Using CP2K and LDA, we search for the share of In replaced by Sc at which AlGa4In3As8 (Pm) reaches a formation energy of -0.3371 eV/atom within 0.0100 eV/atom. Calculations are available only at the following settings: 0, 33.3, 66.7 and 100 %.

The first run, at 100 %, gives -0.4780 eV/atom. Here the first result is too low, and it came from an extreme setting. That leaves settings on one side only. Taking 66.7 % next, we obtain -0.4019 eV/atom. From a linear estimate based on the last two results, the target lies near 38 %. At 33.3 %, the closest setting, the result is -0.3378 eV/atom. That value lies close enough to the target of -0.3371 eV/atom, and the search stops after three runs.